**Finding the biaxial strain in the (001) plane that gives Rh (fcc) a target mean nearest-neighbour distance**

This search asks at which biaxial strain in the (001) plane the mean nearest-neighbour distance of Rh (fcc) reaches 2.6620 Å, within 0.0040 Å. r2SCAN calculations in the unnamed code answer it. A run is possible at -3, -2, -1 and 0 %, and at no setting in between or beyond.

The search begins at −2 %, which gives 2.6330 Å.

Because the value is too low and stretching a crystal usually moves its atoms apart, the search chooses −1 % next. That run returns 2.6599 Å.

That matches the target of 2.6620 Å within the tolerance, and the search ends after two runs.